Which of 13 crystals that contain tin has a minimum direct gap of 1.63 eV, within 0.10 eV? We calculate the minimum direct gap for one candidate at a time with LDA in SIESTA. The geometries used here come from earlier relaxations with PBE.

Each candidate's mean atomic mass is already available. The table lists it.

\begin{tabular}{lr}
\hline
candidate & mean atomic mass (u) \\
\hline
SnO2 (P4\_2/nmc) & 50.2 \\
HgSnPb4Se6 (P-3m1) & 135.2 \\
Ge3Sn3N8 (P-6) & 49.0 \\
CdSi2SnO7 (C2) & 36.3 \\
SrCaTiSnO6 (I-4) & 39.0 \\
TiSnPb2O6 (P4/mmm) & 67.7 \\
SnPbSeS (R3m) & 109.2 \\
TaSn2BiO6 (Fm-3m) & 72.3 \\
SiGeSn2O8 (Pmmm) & 38.8 \\
HgSnPb4Te6 (P-3m1) & 159.5 \\
Ba2TiSnO6 (P4/mmm) & 53.7 \\
Si2SnO6 (C2) & 30.1 \\
Si6SnC7 (I-4m2) & 26.5 \\
\hline
\end{tabular}

Within crystals that contain tin, earlier results show that the minimum direct gap is mostly smaller when the mean atomic mass is higher. Candidates are chosen with this in mind.

For SrCaTiSnO6, the first candidate, the calculation gives 2.75 eV. The result exceeds the target. We pick a crystal with a higher mean atomic mass, TaSn2BiO6 at 72.3 u, and obtain 0.85 eV. A straight line through the last two results puts the target at a mean atomic mass of about 58.6 u. Of those left, Ba2TiSnO6 comes nearest (53.7 u), and it gives 1.64 eV. This crystal is the one that was looked for, and the search ends.